The aim is to find, among 9 crystals that contain cadmium, a crystal with a formation energy of -0.858 eV/atom, allowing 0.060 eV/atom. Calculations with MACE-MPA-0 in MACE are done for one candidate after another. Earlier calculations provide the volume per atom for all of the candidates, summarised in the table that follows.

```
candidate                  volume per atom (Å³)
Mg2ZnCdTe4 (Cm)                          34.021
CdS (rock salt)                          20.866
LaCdPO (R-3m)                            20.392
CdCu2SnSeS3 (Cm)                         22.621
BeCd3O4 (Cm)                             13.949
CdPbS2 (P3m1)                            30.767
Cd4SnS5 (R-3m)                           21.634
ZrCdO3 (cubic perovskite)                14.336
MgZnCd2S4 (Amm2)                         25.208
```

Earlier results give a useful pointer here: among crystals that contain cadmium, those with a larger volume per atom tend, in most cases, to have a higher formation energy as well.

A first calculation on BeCd3O4 yields -1.405 eV/atom. This is too low, so a crystal with a larger volume per atom is chosen next: LaCdPO, with a volume per atom of 20.392 Å³. It gives -1.884 eV/atom. For LaCdPO, the value moved the wrong way despite its volume per atom, which shows that other factors play a part. The search goes on. Since the value is too low, we move to a crystal with a larger volume per atom, namely CdPbS2 at 30.767 Å³. Its result is -0.485 eV/atom. Since the value is too high, we move to a crystal with a smaller volume per atom, namely MgZnCd2S4 at 25.208 Å³. Its result is -0.846 eV/atom. This crystal is therefore the one being looked for, and the search stops.